Which of these 10 crystals that contain germanium has a minimum direct gap of 3.9 eV, within 0.1 eV? The minimum direct gap is calculated with optB88-vdW in CP2K, one candidate at a time. The crystal structures were relaxed with PBEsol before these calculations. For every candidate, the mean atomic mass is known in advance. Here it is:

| candidate | structure | mean atomic mass (u) |
|---|---|---|
| ZrHfTiGeO8 | I-4 | 43.18 |
| SiGe | P6_3/mmc | 50.36 |
| SiGeN2O | Cc | 28.95 |
| Ge3N4 | P31c | 39.13 |
| Si3Ge3N8 | P3 | 29.59 |
| TiGeO4 | P2_1/c | 30.75 |
| SrAlGeH | P3m1 | 47.06 |
| SiGe | zinc blende | 50.36 |
| Si3GeO8 | Immm | 23.74 |
| Si4GeC5 | P3m1 | 24.50 |

Among crystals that contain germanium, a higher mean atomic mass has mostly gone with a smaller minimum direct gap in earlier results. That is a useful guide for picking the next candidate.

The first crystal calculated is SrAlGeH. Its minimum direct gap is 1.4 eV. Since the result is below the target, a crystal with a lower mean atomic mass comes next. Si4GeC5, at 24.50 u, gives 3.1 eV. That is too low, so the next candidate has a lower mean atomic mass: Si3GeO8, with 23.74 u. It gives 3.8 eV. This crystal is within the tolerance, and the search is complete.